**Finding the right biaxial strain in the (0001) plane for a target volume per atom of CaGaGeH (P3m1)**

Using PBE in GPAW, we search for the biaxial strain in the (0001) plane that gives CaGaGeH (P3m1) a volume per atom of 18.30 Å³, within a tolerance of 0.04 Å³. Only the settings -1, 0, +1 and +2 % can actually be computed here.

The first run, at −1 %, gives 17.81 Å³.

We are too low at the moment. Recall that stretching a crystal usually gives it more volume. Following that, we try +1 % next, which gives 18.31 Å³.

That is within the tolerance, so the search ends here after two runs.

For exactly 18.30 Å³, interpolation between the runs gives about +0.96 %.